At what strain along [001] under uniaxial stress does the volume per atom of GaIn5As5N (Cm) reach 24.43 Å³, within 0.01 Å³? Calculations with LDA in SIESTA were used to find out. Bear in mind that we can only look at -1.5, -0.75, 0, +0.75 and +1.5 %, since those are the settings for which runs can be done here.

The first run, at 0 %, gives 24.37 Å³.

The value so far is too low. Since stretching a crystal usually gives it more volume, the next setting to try is +0.75 %, which gives 24.43 Å³.

That is close enough to the target of 24.43 Å³, and the search ends.